This workflow searches 10 crystals that contain oxygen for one whose minimum direct gap equals 1.99 eV to within 0.10 eV, calculating candidates one after another with PBE in VASP. As a starting point, the workflow draws on earlier calculations of the formation energy, listed here for every candidate.

| candidate | formation energy (eV/atom) |
|---|---|
| MoTe3O12 (R-3) | -1.059 |
| KNiO2 (I-42d) | -1.054 |
| Sc3InO6 (R-3) | -3.017 |
| LaYCu2O4 (C2/m) | -2.370 |
| AlBO3 (R-3c) | -2.711 |
| Sr2TiSnO6 (Fm-3m) | -2.676 |
| Li2CO3 (P6_3/mcm) | -1.873 |
| NbInO4 (Cmmm) | -2.218 |
| LaTa2AlO8 (P2) | -2.973 |
| HfSnPb2O6 (P4mm) | -1.986 |

Earlier results for crystals that contain oxygen indicate that a higher formation energy mostly goes with a smaller minimum direct gap, and the workflow uses this to choose among the candidates.

The first calculation, for Sr2TiSnO6, yields 3.05 eV. Since the result lies above the target, a crystal with a higher formation energy is taken next: NbInO4, at -2.218 eV/atom, which gives 1.98 eV. This crystal satisfies the target within the tolerance, which ends the search after two runs.